**The share of Ge replaced by Si required for a target formation energy in NiPd2PtGe4 (Pm)**

The aim was to find the share of Ge replaced by Si for which the formation energy of NiPd2PtGe4 (Pm) equals -0.41 eV/atom within 0.01 eV/atom. All runs used PET-OMat-S in UPET. Calculations are available only at the following settings: 0, 25, 50, 75 and 100 %.

The search started at 100 % with a result of -0.54 eV/atom. A value below the target at the limiting setting restricted the search to the settings on the opposite side. Accordingly, 75 % was chosen for the second run, and it gave -0.50 eV/atom. A straight line through the last two runs reaches the target at about 19 %. The nearest available setting, 25 %, gives -0.43 eV/atom. Drawing a straight line through the two most recent runs gives an estimate of about 11 %. The nearest setting available is 0 %, which yields -0.41 eV/atom. This lies within the tolerance of the target value, and the search therefore stops here.